**Tuning the mean nearest-neighbour distance of SiSn (Cm) by biaxial strain in the (001) plane**

Using the unnamed code and r2SCAN, a series of runs was performed on SiSn (Cm) to locate the biaxial strain in the (001) plane at which its mean nearest-neighbour distance equals 2.475 Å within 0.002 Å. Results can be obtained at -1.5, -0.75, 0, +0.75 and +1.5 %, but not at intermediate or further settings.

Starting at 0 %, the calculation returns 2.493 Å. The result up to this point is too high. Given that stretching a crystal usually moves its atoms apart, the setting -1.5 % is taken next, and it gives 2.475 Å. This agrees with the target of 2.475 Å within the tolerance, and the search ends after two runs.